The task is to find the biaxial strain in the (0001) plane at which BaTiO3 (R3m) has a band gap of 2.69 eV, to within 0.01 eV. The answer is sought through PBE calculations in FLEUR. Calculations are available at the following settings only: -1.6, -0.8, 0, +0.8 and +1.6 %.

The search begins at 0 %, which gives 2.62 eV. With the value too low and only one run available, the direction is unknown, and a second run at +1.6 % returns 2.69 eV. The search concludes at +1.6 %, where the value of 2.69 eV satisfies the target of 2.69 eV, after two runs.